### Finding the biaxial strain in the (001) plane that gives MgZn4O5 (I-4) a chosen mean nearest-neighbour distance

For MgZn4O5 (I-4), the question is which biaxial strain in the (001) plane brings the mean nearest-neighbour distance to 1.9684 Å, within 0.0004 Å. Runs with rigid-ion Morse in LAMMPS 22 Jul 2025 settle it. Only a discrete set of settings can be examined here, namely -2, -1, 0, +1 and +2 %.

The search starts at -2 %, where the calculation gives 1.9603 Å. It helps here to recall that stretching a crystal usually moves its atoms apart. The value obtained so far is too low, so the next run uses -1 %, on the side this indicates, and yields 1.9630 Å. A straight line through the last two points meets the target at about +1.0 %. The nearest available setting, +1 %, yields 1.9677 Å. The direction was right but the distance too small. The next run, at +2 %, gives 1.9697 Å. No available setting reaches 1.9684 Å within the tolerance. The target lies between the results for the neighbouring settings +1 % and +2 %, but neither result is close enough. The closer of the two is +1 %, with 1.9677 Å. A straight line between the two results reaches the target at about +1.3 %.